Finding the biaxial strain in the (001) plane that gives BeTe (zinc blende) a target volume per atom

The question here is at which biaxial strain in the (001) plane the volume per atom of BeTe (zinc blende) reaches 22.475 Å³, within 0.030 Å³, and we answer it with PBEsol calculations in VASP. Runs are only possible at the following settings: 0, +0.75, +1.5 and +2.25 %.

At 0 %, the first calculation yields 22.094 Å³. Our current value is too low. Physics points the way here: stretching a crystal usually gives it more volume. Following that, we moved to +1.5 % and obtained 22.481 Å³.

That is close enough to the target of 22.475 Å³, and no further runs are needed. Between the runs, the value of 22.475 Å³ would be hit exactly at around +1.477 %.